Control of the volume per atom of SrTi2PbO6 (Pmm2) by biaxial strain in the (100) plane

The question was at which biaxial strain in the (100) plane the volume per atom of SrTi2PbO6 (Pmm2) comes to 13.265 Å³, within 0.020 Å³. We answered it with MACE-MPA-0 calculations in MACE 0.3.16. Calculations are available only at 0, +0.8, +1.6 and +2.4 %.

We started at 0 % and obtained 12.856 Å³.

So far the result is too low. It is known that stretching a crystal usually gives it more volume. The search therefore moves to +0.8 %. There the value is 12.990 Å³.

Drawing a straight line through the last two results gives about +2.44 % for the target. The closest setting available, +2.4 %, gave 13.262 Å³.

This lies within the tolerance of the target value. No further runs are needed.